The task is to find which of 13 crystals of three elements has a Debye temperature of 467 K, within 20 K. The Debye temperature is calculated for one candidate at a time, with MACE-MPA-0 in MACE.

The table shows the volume per atom for each candidate. These values were obtained in earlier calculations.

| candidate | volume per atom (Å³) |
|---|---|
| TiTa2Co9 (R3m) | 12.077 |
| Y4P2S3 (P-6m2) | 25.000 |
| Co2AgIr (Pmm2) | 13.885 |
| Eu2Al3In (R-3m) | 23.381 |
| Co2NiRu (P3m1) | 11.805 |
| Al6WO12 (R-3) | 9.340 |
| LaRhSb (P-62m) | 23.289 |
| CaLi6Cl8 (Fm-3m) | 19.452 |
| Ti2N2O (Cc) | 10.656 |
| Y2Mg3P4 (P-43m) | 26.409 |
| MgZn4S5 (I-4m2) | 20.780 |
| NaCdSi (P4/nmm) | 24.199 |
| TaNbP2 (Cm) | 15.474 |

Among crystals of three elements, a larger volume per atom mostly goes with a lower Debye temperature. The search uses this to pick candidates.

The first run is for NaCdSi. It gives 225 K.

The target is higher than this. A smaller volume per atom is needed. TaNbP2, with 15.474 Å³, yields 469 K.

The result matches the target of 467 K within the tolerance. The search ends with this crystal.